## SiGe3O8 (Immm): dependence of the band gap on strain along [100] under uniaxial stress

Calculations with PBE in FLEUR MaX-R8.1 were used to find the strain along [100] under uniaxial stress that brings the band gap of SiGe3O8 (Immm) to 2.21 eV within 0.02 eV. Within this data set, the setting takes the values -3.6, -2.4, -1.2 and 0 % only.

The initial calculation at −1.2 % yields 2.06 eV. Since the result falls short of the target and one run does not indicate the direction, a second calculation was made at −3.6 %. It yields 2.34 eV.

The last two results, connected by a straight line, meet the target at about −2.5 %. At −2.4 %, the closest available setting, the result is 2.20 eV. This meets the target within the tolerance, so the search terminates.

All runs are summarized in the table below, in the sequence in which they were carried out.

| strain (%) | band gap (eV) |
|---|---|
| −1.2 | 2.06 |
| −3.6 | 2.34 |
| −2.4 | 2.20 |